The question here is which pressure gives Sn (diamond) a lattice parameter a of 6.54 Å, within 0.01 Å. It is answered by a series of PBE+D3(BJ) calculations in CP2K 2026.2. Calculations are available only at the settings 0, 0.5, 1, 1.5 and 2 GPa.

A first calculation at 0 GPa gives a value of 6.60 Å.

The value so far is too high. Since pressure usually shortens the lattice parameters, the next run used 0.5 GPa, which gave 6.57 Å.

A linear estimate from the last two results places the target near 1.00 GPa. The closest setting that can be used is 1 GPa, and it yields 6.54 Å.

Since this value is within the tolerance of the target value, no further runs are needed.